Matching a set ionisation energy among films with (11-20) faces

Which of 9 films with (11-20) faces has an ionisation energy of 3.46 eV, within 0.05 eV? The ionisation energy is calculated with PBEsol in GPAW 26.7.0, one candidate at a time. Known band gap of the candidates, from earlier calculations, is listed below.

```
candidate          crystal structure             film  band gap (eV)
CdPbTeSe(11-20)                  R3m            6.4 Å          1.577
Ge2SnSe3(11-20)                 P3m1            8.0 Å          0.660
AlBN2(11-20)                     R3m            7.1 Å          1.987
Si3Sn(11-20)                     R3m  8.1 Å, H-capped          1.078
SiSnC2(11-20)                    R3m            6.6 Å          0.439
CaLi4MgSi2(11-20)                R3m            9.0 Å          0.184
CdPbSe2(11-20)                  R-3m            4.2 Å          1.563
Y2AlInN4(11-20)                 P3m1            9.0 Å          1.088
Al3SbAs2(11-20)                 P3m1            4.1 Å          1.694
```

Earlier results show a pattern for films with (11-20) faces. Those with a larger band gap mostly also have a higher ionisation energy, which guides the next pick. First: SiSnC2(11-20), with an ionisation energy of 5.05 eV. That is too high, so a crystal with a smaller band gap is next: CaLi4MgSi2(11-20), at 0.184 eV. It gives 3.45 eV. The match to 3.46 eV identifies this crystal as the one sought. Two runs were made in all.